### Setting the band gap of LaYAl2O6 (I-42m) by variation of strain along [100] under uniaxial stress

For LaYAl2O6 (I-42m), the strain along [100] under uniaxial stress is sought at which the band gap equals 5.282 eV to within 0.010 eV. The band gap is calculated with HSE06@PBE using GPAW. The structures used here are those obtained from a relaxation with PBEsol. No settings other than -3.6, -2.4, -1.2 and 0 % could be computed in this series.

At 0 %, the result was 5.459 eV. Because the first run was made at the extreme setting and its result was too high, the search can proceed in one direction only. The run at −2.4 % followed and gave 5.288 eV. This result falls within the accepted tolerance around the target of 5.282 eV. No further setting was tested.